A volume per atom of 16.6 Å³, within 0.5 Å³, is the target. The 15 candidates are crystals that contain niobium, and each is calculated individually with PBE in the unnamed plane-wave code.

Each candidate's mean atomic mass is already available. The values are given below.

```
candidate,structure,mean atomic mass (u)
Nb3C2,P-6m2,60.55
KNbO3,cubic perovskite,36.00
Nb3MoTe2,P4mm,104.98
NbTe,rock salt,110.25
NbC2,P4/mmm,38.98
Nb3Si2O,P-6m2,58.48
NbC7,P-3m1,22.12
LaNb4O,P4/mmm,87.76
RbNbP2,P-3m1,60.08
Nb2MoN3,P-6m2,53.96
YNb2O5,P6/mmm,44.34
Nb2SiO3,P-6m2,43.65
Nb3Ag,ReO3 type,96.65
Nb5N,I4/m,79.76
Nb3P,I4/mmm,77.42
```

Within crystals that contain niobium, earlier results show a trend. Those whose mean atomic mass is higher mostly have a volume per atom that is larger. This trend guides which candidate is taken next.

The first calculation is for Nb3MoTe2. It yields a volume per atom of 22.1 Å³. Since the result lies above the target, a crystal with a lower mean atomic mass is taken next: Nb3P, at 77.42 u, which gives 16.5 Å³. Nb3P gives 16.5 Å³, which meets the target. In total, two runs were needed.